**PtSi (Pnma): the biaxial strain in the (010) plane for a given density**

The question is which biaxial strain in the (010) plane brings the density of PtSi (Pnma) to 12.35 g/cm³ within 0.01 g/cm³. It is answered by runs with MACE-MPA-0 in MACE 0.3.16. The available settings are limited to -2.25, -1.5, -0.75 and 0 %.

A first calculation at 0 % yields 12.21 g/cm³. So far the value is too low. It is known that stretching a crystal usually lowers its density. This points to −1.5 % as the next setting. The result is 12.35 g/cm³. This lies within the tolerance. The search ends after two runs.